# Which of the crystals that contain phosphorus meets the density requirement

This memo describes a search among 10 crystals that contain phosphorus for a crystal whose density is 6.177 g/cm³, within 0.200 g/cm³. Each candidate is calculated in turn with PBEsol in Quantum ESPRESSO. For each candidate, the mean atomic mass is already known and is given in the following table.

```
candidate	structure	mean atomic mass (u)
In4PN3	P6_3mc	66.5
Al4PN3	P3m1	22.6
BPO4	P3_121	17.6
Au4As5P	Cm	119.3
Ga2In4Sb2AsP3	Cm	84.2
MnCuP	P-62m	49.8
Mn2P	P-62m	46.9
Al3As8P3	P-6	55.2
Ga3In2P5	R3m	59.4
In10SbAs6P3	P1	90.6
```

For crystals that contain phosphorus, earlier results indicate that the density is mostly higher where the mean atomic mass is higher. The choice of candidates follows this trend.

1. A first calculation for BPO4 gives a density of 3.024 g/cm³.
2. This is too low, so the next candidate has a higher mean atomic mass: In4PN3, whose mean atomic mass is 66.5 u. It gives 6.307 g/cm³.

With this result, the search for a crystal near 6.177 g/cm³ is complete.